**Crystals that contain lutetium screened for a target band gap**

The aim is to identify, among 16 crystals that contain lutetium, one with a band gap of 5.060 eV (within 0.200 eV), calculating candidates one after another with PBE in CP2K 2026.2.

For reference, the table below lists the volume per atom of all candidates, taken from earlier calculations.

\begin{tabular}{lr}
\hline
candidate & volume per atom (Å³) \\
\hline
LaLuAl2O6 (Pm) & 12.451 \\
LuTe (rock salt) & 27.790 \\
LuAlO3 (R3c) & 10.362 \\
LuS (rock salt) & 19.430 \\
LuInO3 (R32) & 13.760 \\
RbLuO2 (R-3m) & 16.783 \\
LuTlO2 (R-3m) & 16.705 \\
Lu4P2O3 (P-6m2) & 17.219 \\
LuScSi2O7 (C2) & 12.269 \\
LuPb2AsO6 (P4/mmm) & 14.012 \\
LuScTa2O8 (Cm) & 14.385 \\
LuH2 (fluorite) & 10.496 \\
Lu2InN3 (P-3m1) & 13.447 \\
Lu2MgO4 (I4/mmm) & 11.904 \\
LaLuSc2O6 (Pm) & 13.654 \\
LuYBiSb (R3m) & 30.155 \\
\hline
\end{tabular}

Since, for crystals that contain lutetium, a larger volume per atom has mostly been found together with a smaller band gap, this trend served as a guide for the choice. For Lu2InN3, the first candidate, the result is 1.237 eV. Since the value is below the target, the next choice is LuH2, whose volume per atom is smaller at 10.496 Å³. The result is 0.000 eV. Against the expectation from the volume per atom, LuH2 moves the result away from the target, showing that other factors matter as well. Since the value falls short, a candidate with a smaller volume per atom comes next. That is LuAlO3 (10.362 Å³), which gives 5.063 eV. With 5.063 eV, LuAlO3 meets the target after three runs.